**A screen of crystals that contain nitrogen by band gap**

Which of 10 crystals that contain nitrogen has a band gap of 2.77 eV, within 0.10 eV? The band gap is calculated for one candidate at a time. The calculations use PBE in Quantum ESPRESSO. Before these calculations, the structures were relaxed. The method for that step was LDA. For each candidate, the mean atomic mass is known in advance. It is shown below.

```
candidate         mean atomic mass (u)
Sc2AlInN4 (Pmmm)                  36.0
Zn4Si3GeN8 (P-4)                  33.2
MgSiN2 (R3m)                      20.1
Al3InN4 (Pm-3m)                   31.5
ZrHfTaN3 (P3m1)                   82.1
Hf3MoN4 (Pmn2_1)                  85.9
Al2GaN3 (P6_3mc)                  27.6
P3N5 (Imm2)                       20.4
In4Sb3N (Amm2)                   104.8
Si5GeN8 (Pm)                      23.2
```

The choice is guided by earlier results. In crystals that contain nitrogen, the mean atomic mass and the band gap mostly move in opposite directions. A higher mean atomic mass points to a smaller band gap. First comes In4Sb3N. Its result is 0.00 eV. That is too low. So the next crystal should have a lower mean atomic mass. The choice is Sc2AlInN4, with a mean atomic mass of 36.0 u. It gives 0.85 eV. The value is too low. The next crystal, P3N5, has a lower mean atomic mass: 20.4 u. It gives 2.70 eV. This is the crystal we were looking for.